Mean nearest-neighbour distance of CaZn2O3 (P3m1) as a function of pressure

This section determines, by PET-OMat-S calculations in UPET 0.3.1, the pressure for which the mean nearest-neighbour distance of CaZn2O3 (P3m1) is 1.9744 Å, within 0.0030 Å. The admissible settings for a run are limited to 0, 3, 6 and 12 GPa.

At 3 GPa, the first run yields 2.0134 Å.
At this stage the result was too high. It is known that pressure usually brings the atoms closer together. Accordingly, the search moved to 12 GPa, where the calculated value was 1.9744 Å.
This satisfies the tolerance. In total the search comprised two runs.